Which of 12 crystals of space group R-3m that contain aluminium comes to an elastic constant C33 of 98.1 GPa, give or take 10.0 GPa? To find out, PET-OMat-S calculations in UPET 0.3.1 are run for one candidate at a time. Values of the formation energy from earlier calculations are available for all candidates and are shown below.

```
candidate	formation energy (eV/atom)
Al4In	0.10
Al8Ge5B	0.20
AlNi2PtIr4	-0.06
TiNbAl2Ni4	-0.53
Al2Co3Cu3	-0.12
ScAl2GaN4	-1.08
ZnAl4	0.01
LiAl2CuPd4	-0.72
Al2PCl	-0.37
Al2Ni2Ag	-0.12
Al3Co	-0.17
TaAl4Co	0.03
```

Among crystals of space group R-3m that contain aluminium, a higher formation energy has generally gone together with a lower elastic constant C33 in earlier results, which helps to decide which candidate to try.

1. Starting with Al2Co3Cu3, the calculation gives 317.2 GPa.
2. Since the result lies above the target, the next candidate should have a higher formation energy. The crystal Al8Ge5B, with 0.20 eV/atom, gives 105.9 GPa.

The value is close enough to the target of 98.1 GPa, so the search ends with this crystal.